Solution: choosing the biaxial strain in the (0001) plane that gives HfMo2N3 (P-6m2) its wanted volume per atom

Question: which biaxial strain in the (0001) plane gives HfMo2N3 (P-6m2) a volume per atom of 10.740 Å³, within 0.040 Å³? It is answered by runs with PBEsol in VASP. Runs can be done only at -2.4, -1.2, 0, +1.2 and +2.4 %.

Run one is made at -2.4 % and gives 10.029 Å³. The value so far is too low. Since stretching a crystal usually gives it more volume, the next setting is -1.2 %, which gives 10.209 Å³.

The straight line through the last two points meets the target near +2.3 %. Next, then, is +2.4 %, with 10.744 Å³. The run at +2.4 % gives 10.744 Å³ and so meets the target. The search needed three runs.